The aim was to find which of 10 crystals that contain sulfur had an effective hole mass of 0.273 mₑ, within 0.030 mₑ. The effective hole mass was calculated with PBE+D3(BJ) in VASP, one candidate at a time. Earlier calculations had already given the band gap of every candidate. These values were as follows.

```
candidate,structure,band gap (eV)
Ga4TeSeS2,R3m,0.361
MoS2,R3m,0.772
Mo4Te3S5,Cm,0.550
Zr3Se2S4,C2/m,0.448
BiAsS2I2,Pmc2_1,1.409
NbSeSBr2,P-1,1.224
W3MoSe2S6,P3m1,0.708
P2S3,Pnma,0.702
As2Se2S,Cm,0.688
SiSn3S8,P-3m1,0.907
```

The choice of candidates followed earlier results for crystals that contain sulfur, in which a larger band gap mostly came with a larger effective hole mass.

First, BiAsS2I2 was calculated, giving 0.647 mₑ. A result that high called for a smaller band gap. The next candidate, NbSeSBr2, with a band gap of 1.224 eV, gave 2.116 mₑ. The result for NbSeSBr2 moved away from the target, against the rule of thumb, so the band gap was not all that counted. The search went on. A result that high called for a smaller band gap. The next candidate, Ga4TeSeS2, with a band gap of 0.361 eV, gave 0.260 mₑ. This crystal met the tolerance, and the search stopped after three runs.